The question here is at which pressure the density of SiC (P6_3mc) reaches 3.272 g/cm³, within 0.007 g/cm³. We answer it with PBEsol calculations in VASP. The available settings are limited to 0, 2.5, 5, 7.5 and 10 GPa.

We start at 7.5 GPa and get 3.320 g/cm³.
Our current value is too high, and pressure raises the density. The search therefore moves to 5 GPa, which gives 3.287 g/cm³.
Still short of the target, though closer. Going further, to 0 GPa, we obtain 3.216 g/cm³.
The results at 0 GPa and 5 GPa enclose the target, so 2.5 GPa comes next. It yields 3.252 g/cm³.
Neither 2.5 GPa nor 5 GPa, which are neighbours among the settings, gives a result within the tolerance, although the target of 3.272 g/cm³ lies between their results. The closest is 5 GPa, with 3.287 g/cm³. A straight line between the two points reaches the target at about 3.9 GPa.